For HfS2 (CdI2 type), the maximum zone-centre phonon frequency without LO shift is to be brought to 316.9 cm⁻¹, within 2.0 cm⁻¹, by varying the biaxial strain in the (0001) plane. Calculations with PBE+D3(BJ) in VASP supply the values. No setting other than -3, -1.5, 0, +1.5 and +3 % is available for a run.

A first calculation at 0 % yields 333.3 cm⁻¹. Since the value is too high and one run cannot indicate the direction, −1.5 % is tried next and gives 341.6 cm⁻¹. By a linear estimate from the two most recent runs, the target lies at about +3.0 %. At +3 %, the nearest available setting, the result is 316.6 cm⁻¹. This is within the tolerance, and the search ends.